The density of SrCaRu2O6 (I-42m) as a function of biaxial strain in the (110) plane

At what biaxial strain in the (110) plane is the density of SrCaRu2O6 (I-42m) equal to 5.75 g/cm³, within 0.01 g/cm³? We settle this with SevenNet-l3i5 calculations in SevenNet. Calculations can be done at -2, -1, 0, +1 and +2 % and at no other settings.

The first run, at 0 %, gives 5.81 g/cm³. So far the result is too high. We know that stretching a crystal usually lowers its density. That points us to +2 %, and this run gives 5.69 g/cm³. Drawing a straight line through the last two results, we expect the target at about +1.0 %. At +1 %, the nearest setting we can use, the result is 5.75 g/cm³. This is within the tolerance, and no further runs are needed.